The question here is which of 12 single layers has an electron affinity of 5.122 eV, within 0.100 eV. The electron affinity is calculated for one candidate at a time with PW91 in GPAW 26.7.0. Before these calculations, all structures were relaxed with PBEsol. Earlier calculations give the band gap of each candidate, as listed below.

<table>
<tr><th>candidate</th><th>band gap (eV)</th></tr>
<tr><td>InS</td><td>1.9</td></tr>
<tr><td>BiSb3S6</td><td>0.7</td></tr>
<tr><td>CaMg2Cl6</td><td>5.6</td></tr>
<tr><td>GaS</td><td>2.6</td></tr>
<tr><td>Ti2Se3S</td><td>0.4</td></tr>
<tr><td>InBr</td><td>2.4</td></tr>
<tr><td>GeSnSe4</td><td>0.3</td></tr>
<tr><td>SnSO4</td><td>4.4</td></tr>
<tr><td>GeSnSeO3</td><td>2.0</td></tr>
<tr><td>WMoS4</td><td>1.8</td></tr>
<tr><td>Hf4TeSe3S4</td><td>0.4</td></tr>
<tr><td>PbSO4</td><td>3.7</td></tr>
</table>

Earlier results for single layers show that those with a larger band gap mostly have a smaller electron affinity. This guides the choice among the candidates.

With GeSnSe4 as the first candidate, the result is 5.513 eV.

With the value too high, BiSb3S6 follows, having a larger band gap of 0.7 eV. It gives 5.188 eV.

At 5.188 eV, the result for BiSb3S6 meets the target. In all, two runs were needed.